The minimum direct gap of KNbO3 (R3m) is to be brought to 2.913 eV, within 0.010 eV, by choosing the biaxial strain in the (0001) plane. PBEsol calculations in VASP are used. Runs can be made at -2.25, -1.5, -0.75 and 0 % only.

A first calculation at 0 % yields 2.998 eV. A result that is too high at an extreme setting leaves settings on one side only. The search therefore continued with -1.5 %. This run gave 2.826 eV.

By a linear estimate, the target lies at about -0.74 %. The run is made at -0.75 %, the nearest possible setting. It yields 2.910 eV. This is close enough to the target. The search took three runs in all.